Which of the crystals that contain zirconium has the wanted band gap

We are looking for a crystal among 9 crystals that contain zirconium whose band gap is 2.9 eV, give or take 0.1 eV. Each candidate is calculated separately with r2SCAN in GPAW. All structures used here were first relaxed with PBE.

We already know the mean atomic mass of all candidates. Here it is:

| candidate | structure | mean atomic mass (u) |
|---|---|---|
| Ba2ZrO4 | I4/mmm | 61.4 |
| PbZrO3 | R3m | 69.3 |
| ZrRh | CsCl type | 97.1 |
| ZrHfPb2O6 | P4/mmm | 78.0 |
| Sr2ZrSnO6 | P4/mmm | 48.1 |
| ZrCdO3 | R32 | 50.3 |
| ZrTaGe2 | R-3m | 104.4 |
| BaZrSi3O9 | P-6c2 | 32.6 |
| ZrWO5 | I4mm | 50.7 |

Earlier results for crystals that contain zirconium show that those with a higher mean atomic mass mostly have a smaller band gap. We use this to guide the choice. We start with Ba2ZrO4, which gives 3.6 eV. The value is above the target, so we go to a higher mean atomic mass. ZrHfPb2O6, with 78.0 u, gives 2.8 eV. This is the crystal we were looking for, so the search stops here.